# Reaching a chosen minimum direct gap in Mg2Pb (antifluorite) by adjusting pressure

At which pressure does the minimum direct gap of Mg2Pb (antifluorite) reach 0.84 eV, within 0.03 eV? To answer this, calculations with mBJ in VASP 6.6.1 are run at several settings. The structures used here were not relaxed with the same method but had been relaxed beforehand with r2SCAN. For this question we are restricted to runs at 0, 2, 4 and 6 GPa.

The first run, at 0 GPa, gives 0.59 eV. An extreme setting was used for the first run, and the value it produced is too low. This leaves settings on one side only, and the natural next step is 2 GPa. That run gives 0.83 eV. This meets the target of 0.84 eV within the tolerance, and so the search is finished.